Screening crystals of three elements for a target minimum direct gap

We search 12 crystals of three elements for one with a minimum direct gap of 2.40 eV, give or take 0.08 eV, running LDA in CP2K for one candidate at a time. Earlier calculations supply the volume per atom of the candidates. They appear in the following table.

```
candidate,structure,volume per atom (Å³)
InB2N3,P6_3/mcm,11.894
GaInO3,R-3,11.007
B8AsN7,Fmm2,9.741
Al5InAs6,C222,23.096
Zr3TiO8,P-43m,10.484
NaBiO3,R-3,13.953
AlB3P4,Amm2,13.430
Ga3AlN4,P-4m2,10.954
MgSiN2,P3m1,10.690
Mg3Te2Se,C2/m,23.953
SiGe5N8,R-3m,9.355
SiSnC2,P-4m2,12.449
```

For crystals of three elements, earlier results link a larger volume per atom to a smaller minimum direct gap in most cases. That guides which candidate comes next.

Starting candidate Mg3Te2Se. Result: 0.29 eV. We need a higher value and turn to InB2N3, with a smaller volume per atom of 11.894 Å³. It returns 2.25 eV. From the last two results, a straight line places the target at a volume per atom of about 10.971 Å³. Ga3AlN4, with 10.954 Å³, lies closest and yields 2.36 eV. This crystal is the one the search looks for, so it stops here.